This section describes a search: at which strain along [0001] under uniaxial stress does the volume per atom of Ba3SrNb2O9 (P-3m1) come to 15.558 Å³, within 0.020 Å³? The calculations were done with PBEsol, using Quantum ESPRESSO. Keep in mind that calculations can be run only at -2, -1, 0, +1 and +2 %, so the answer has to be one of these settings.

We start at 0 % and obtain 15.473 Å³. The result so far is too low, and stretching a crystal usually gives it more volume. On that basis the search continues with +2 %, which returns 15.638 Å³. A straight line through the last two runs reaches the target at about +1.0 %. The nearest available setting is +1 %, which gives 15.554 Å³. This meets the target of 15.558 Å³ within the tolerance, so no further runs are needed.